Finding the biaxial strain in the (0001) plane at which In2O3 (R-3c) reaches a given mean nearest-neighbour distance

For In2O3 (R-3c), a mean nearest-neighbour distance of 2.179 Å is wanted, with a tolerance of 0.002 Å. The biaxial strain in the (0001) plane is changed from run to run, and the mean nearest-neighbour distance is calculated each time with PBE in VASP. It should be kept in mind that runs are possible at -1, 0, +1 and +2 % and at no other settings.

A value of 2.158 Å is found in the first run, which is made at 0 %.

So far the result is too low. It is known that stretching a crystal usually moves its atoms apart. Accordingly, +2 % is tried next, and 2.180 Å is obtained.

The required accuracy has been reached, and the search is finished with two runs.

When the results of the runs are interpolated, a setting of about +1.91 % is found for exactly 2.179 Å.